**Finding a crystal with the wanted ionisation energy among films that contain lithium**

Among 8 films that contain lithium, we look for one with an ionisation energy of 6.67 eV, to within 0.10 eV. Each candidate is calculated in turn, with HSE06@PBE in GPAW. The geometries come from an earlier relaxation with PBEsol.

Earlier calculations give us the band gap of every candidate, listed below.

| candidate | crystal structure | film | band gap (eV) |
|---|---|---|---|
| LiZnN(110) | half-Heusler | 5.2 Å | 1.644 |
| LiI(001) | rock salt | 5.9 Å | 5.149 |
| RbNaLi2O2(100) | Pmn2_1 | 6.9 Å | 2.810 |
| LiCl(001) | rock salt | 15.4 Å | 7.119 |
| Li5BrCl4(010) | Immm | 7.7 Å | 5.890 |
| RbLiS(100) | P4/nmm | 6.5 Å | 2.929 |
| NaLiS2(010) | C2/m | 11.4 Å | 2.207 |
| Li2CdSiO4(100) | C2/m | 14.4 Å | 3.167 |

Among films that contain lithium, a larger band gap mostly goes with a higher ionisation energy, according to earlier results. That helps us pick the next candidate.

Starting with RbLiS(100), we get 4.65 eV. That is too low, so next we take a crystal with a larger band gap: Li5BrCl4(010), whose band gap is 5.890 eV. It gives 6.94 eV. A straight line through the last two results puts the target at a band gap of about 5.541 eV. Of those left, LiI(001) comes nearest (5.149 eV), and it gives 6.70 eV. So this is the crystal we wanted, and the search ends here.